For Ti3AlN (Pm-3m), the strain along [001] under uniaxial stress is sought at which the volume per atom equals 14.19 Å³ within a tolerance of 0.02 Å³. The volume per atom is calculated with MACE-MPA-0 using MACE 0.3.16. Calculations are available only at 0, +1.2, +2.4 and +3.6 %.

The first run, at +3.6 %, gives 14.30 Å³. Stretching a crystal usually gives it more volume, as is known. As the value so far is too high, the search continues with +1.2 %, which produces 14.14 Å³.

A straight line through the two most recent results suggests the target near +1.9 %. The closest available setting is at +2.4 %, and there the value is 14.22 Å³. No available setting meets the target. The results for the adjacent settings +1.2 % and +2.4 % bracket 14.19 Å³, yet both fall outside the tolerance. The nearest result is that of +2.4 %, namely 14.22 Å³, and a straight line between the two results reaches the target at roughly +1.9 %.